## Tuning the in-plane stress of AlWMo2 (P2/m) by biaxial strain in the (100) plane

The task is to find the biaxial strain in the (100) plane that brings the in-plane stress of AlWMo2 (P2/m) to -7.77 GPa within 0.70 GPa. To this end, calculations were performed with PBEsol in GPAW. It should be noted that results can be obtained only at -1.6, -0.8, +0.8 and +1.6 %.

The initial run was made at +1.6 % and produced 6.69 GPa. The value obtained so far is too high. Since more stretching needs more tensile stress, the next run was made at -0.8 %, which gives -3.58 GPa.

A linear estimate from the last two results places the target at about -1.78 %. The run was made at -1.6 %, the closest setting available, and yielded -7.36 GPa. The tolerance is met, and the search is accordingly closed.